Among 10 crystals that contain silicon, one with an effective electron mass of 0.539 mₑ is sought. The tolerance is 0.050 mₑ. Calculations use PBE in GPAW and cover one candidate per run. Structures were not relaxed in this step. They had been relaxed beforehand with PBEsol. Known values of the band gap from earlier calculations are listed for all candidates.

| candidate | structure | band gap (eV) |
|---|---|---|
| In2SiGeO7 | Cm | 2.57 |
| SiSnS4 | I-4 | 2.20 |
| Cd2SiGeN4 | P2_1 | 1.41 |
| CaSi6N8 | Imm2 | 3.21 |
| HfSi2GeO8 | C222 | 3.58 |
| Si3Ge2PbN8 | Pm | 1.45 |
| SiAsPO7 | P2_1 | 3.24 |
| ZnSiN2 | R-3m | 2.31 |
| Si2SnC | P31m | 0.33 |
| ZrHfSiGeO8 | I-4m2 | 4.79 |

Earlier results cover crystals that contain silicon. Within this group, the effective electron mass is mostly larger when the band gap is larger. This trend guides the next choice.

Run 1: In2SiGeO7. Result: 0.302 mₑ. Too low. The next pick is SiAsPO7, whose band gap is larger, at 3.24 eV. It gives 0.578 mₑ. The tolerance is met. This crystal is the result of the search.